**Finding the pressure at which H3C8N2O2 (P2_1) reaches a given minimum direct gap**

We wish to determine the pressure for which H3C8N2O2 (P2_1) has a minimum direct gap of 1.309 eV, allowing a tolerance of 0.004 eV. Each trial is a calculation with rVV10, carried out in Quantum ESPRESSO. Only the settings 0, 1.5, 4.5 and 6 GPa may be used for runs. Intermediate values are not accessible.

The first run, at 4.5 GPa, gives 1.264 eV. The value falls short of the target, but one run does not tell us which way to proceed. We therefore try 6 GPa, which gives 1.254 eV. The result moved away from the target. A run on the opposite side, at 0 GPa, yields 1.341 eV. A linear estimate from the last two results places the target near 2.2 GPa. We therefore run at 1.5 GPa, the nearest setting available, and obtain 1.307 eV. This lies within the tolerance of the target, and the search ends here after four runs.

All of the runs described so far are summarised below in the order of their execution.

| pressure (GPa) | minimum direct gap (eV) |
|---|---|
| 4.5 | 1.264 |
| 6 | 1.254 |
| 0 | 1.341 |
| 1.5 | 1.307 |